# Finding the isotropic strain that gives BiVO4 (I4_1/a) a wanted volume per atom

Using r2SCAN in the unnamed plane-wave code, the volume per atom of BiVO4 (I4_1/a) is calculated at several values of the isotropic strain until it comes to 13.28 Å³, within 0.10 Å³. The calculations are limited to 0, +1.48, +5.16 and +5.34 %, and no other settings are possible.

We start at 0 % and obtain 12.70 Å³.
Current value: too low. Because a stretched lattice has more volume per atom, the search moves toward +5.16 %. Result: 14.77 Å³.
A straight line through the last two runs reaches the target at about +1.45 %. The nearest available setting is +1.48 %, which gives 13.27 Å³.
This meets the target: at +1.48 % the value is 13.27 Å³. The search took three runs.

The following table sets out each of these runs in the order in which it was made.

| strain (%) | volume per atom (Å³) |
|---|---|
| 0 | 12.70 |
| 5.16 | 14.77 |
| 1.48 | 13.27 |